## Searching among crystals that contain indium for a wanted elastic constant C11

Which of 13 crystals that contain indium has an elastic constant C11 of 101.56 GPa, within 9.00 GPa? We calculate the elastic constant C11 one candidate at a time with PBEsol+D3 in SIESTA. For each candidate, the mean nearest-neighbour distance from earlier calculations is listed here.

| candidate | structure | mean nearest-neighbour distance (Å) |
|---|---|---|
| GaIn3Se4 | P3m1 | 2.6077 |
| Ga3InAs4 | P-43m | 2.4825 |
| In2SeS | P6_3mc | 2.5867 |
| LiInO2 | R-3m | 2.2066 |
| GaIn3Te4 | P3m1 | 2.7393 |
| In2HgS4 | I-4 | 2.4924 |
| InSe | P6_3/mmc | 2.6578 |
| ZnIn2SnO6 | R3 | 2.0625 |
| LiInS2 | R-3m | 2.6255 |
| ZnIn2O4 | spinel | 2.0645 |
| AlGaIn2O6 | P-6m2 | 1.9663 |
| MgGaInO4 | R3m | 1.9914 |
| InSb | zinc blende | 2.8191 |

The choice is guided by earlier results for crystals that contain indium, where a larger mean nearest-neighbour distance mostly went along with a lower elastic constant C11. The first candidate is In2HgS4, with an elastic constant C11 of 49.93 GPa. The result is below the target, which points to a crystal with a smaller mean nearest-neighbour distance. For LiInO2, with a mean nearest-neighbour distance of 2.2066 Å, the value obtained is 243.70 GPa. The linear estimate from the last two results points to a mean nearest-neighbour distance near 2.4162 Å. The nearest remaining crystal is Ga3InAs4 (2.4825 Å), which gives 104.04 GPa. That matches the target within the tolerance. This crystal is the one we were looking for.